W4Mo3 (Fmm2): adjusting biaxial strain in the (001) plane to reach a prescribed mean nearest-neighbour distance

The aim is to find the biaxial strain in the (001) plane at which the mean nearest-neighbour distance of W4Mo3 (Fmm2) reaches 2.685 Å, within 0.002 Å. This is determined by a series of PBEsol calculations in VASP. Calculations are available only at the following settings: -1.5, -1, -0.5 and 0 %.

A first calculation is made at 0 % and returns 2.720 Å. The result up to this point is too high. Given that stretching a crystal usually moves its atoms apart, the setting -1 % is examined next. It gives 2.698 Å. Drawing a straight line through the two most recent points, one expects the target at roughly -1.59 %. The run at -1.5 %, the nearest available setting, gives 2.684 Å. This is within the tolerance around the target, and no further runs are needed. The search required three runs in total.